The goal: among 9 crystals of space group Cm, find a band gap of 2.22 eV. Within 0.09 eV is fine. The band gap comes from r2SCAN+rVV10, run in VASP, candidate by candidate. Structures first, then these numbers. The structures were relaxed with PBEsol. What we know going in is the mean atomic mass of every candidate:

| candidate | mean atomic mass (u) |
|---|---|
| Ga3InO6 | 42 |
| YAlGaN3 | 38 |
| Ta3VS10 | 65 |
| Si7Ge5 | 47 |
| Ta3VO10 | 54 |
| Ti2TaNbSi8 | 50 |
| NiPdPt6Si8 | 98 |
| Ta3VSe10 | 99 |
| CdH2O2 | 29 |

Earlier results for crystals of space group Cm show a pattern. Those with a higher mean atomic mass mostly have a smaller band gap. We use that to pick the next candidate.

First candidate: Ta3VSe10. Result: 0.00 eV. Too low. So next we want a lower mean atomic mass. That's Ti2TaNbSi8, at 50 u. It gives 0.00 eV. The value is too low, so we move to a lower mean atomic mass. We take CdH2O2 (29 u) and get 2.14 eV. That is close enough to 2.22 eV. We are done after three runs.